At which strain along [001] under uniaxial stress does the minimum direct gap of B4AsP3 (I-42m) reach 1.552 eV, within 0.030 eV? Calculations with HSE06 in VASP answer this. Relaxation of the structures was done separately, with PBEsol. The choice is limited to -3, -2, -1 and 0 %, since runs are possible only there.

Starting at 0 %, the value is 2.062 eV. At the first setting, which lies at one end of those available, the value is too high. It follows that the next candidate is -2 %. This run gives 1.733 eV. A linear estimate from the last two runs puts the target near -3.1 %. The closest available setting is -3 %, which gives 1.546 eV. That is close enough to 1.552 eV. The search needed three runs in all.